# Shear modulus of crystals of three elements: selection of a candidate

Among 11 crystals of three elements, one with a shear modulus of 24.04 GPa within 2.00 GPa is sought. Each candidate is calculated separately using SevenNet-0+D3(BJ) in SevenNet 0.13.0.

Values of the volume per atom from earlier calculations are available for the candidates and are summarised below.

| candidate | structure | volume per atom (Å³) |
|---|---|---|
| Al3Ga4As7 | P1 | 22.839 |
| BaSrF4 | Fd-3m | 18.535 |
| Ga5InTe6 | Cm | 30.366 |
| HfPtS4 | P2/m | 18.820 |
| Zr3PbO8 | Cmmm | 13.393 |
| Si6SnC7 | R3m | 11.071 |
| AlGa2As3 | Imm2 | 22.856 |
| ZrCdO3 | R3c | 13.290 |
| Bi4TeSe5 | Cm | 29.346 |
| Be4CdSe5 | I-4m2 | 18.809 |
| MgMnS2 | P-4m2 | 21.500 |

For crystals of three elements, earlier results indicate that the shear modulus is mostly lower when the volume per atom is larger. This rule guided the next choice. The search begins with ZrCdO3, which gives 60.59 GPa. The result is too high, so a crystal with a larger volume per atom is chosen next: MgMnS2, with 21.500 Å³. It gives 17.11 GPa. A straight line through the last two results puts the target at a volume per atom of about 20.191 Å³. Of the crystals left, HfPtS4 comes nearest, at 18.820 Å³, and gives 15.97 GPa. Contrary to the rule of thumb, HfPtS4 gives a value further from the target, so volume per atom is not the only factor. Since the value is too low, the next candidate should have a smaller volume per atom. BaSrF4 (18.535 Å³) is chosen and gives 23.70 GPa. This is the crystal being searched for, and the search ends after four runs.